Target: a lattice parameter a of 4.02 Å for Al2SbP (R3m), within 0.01 Å. Setting: pressure. Method: PBEsol in Quantum ESPRESSO. For this, the options are 0, 2, 4 and 8 GPa, with nothing outside that list.

The first run, at 0 GPa, gives 4.10 Å. 2 GPa comes next, because the value is too high and pressure usually shortens the lattice parameters. This run gives 4.06 Å. Using a straight line through the two latest runs, the estimate is about 4.0 GPa. The nearest setting available is 4 GPa. Result: 4.02 Å. This is close enough to 4.02 Å, and the search ends.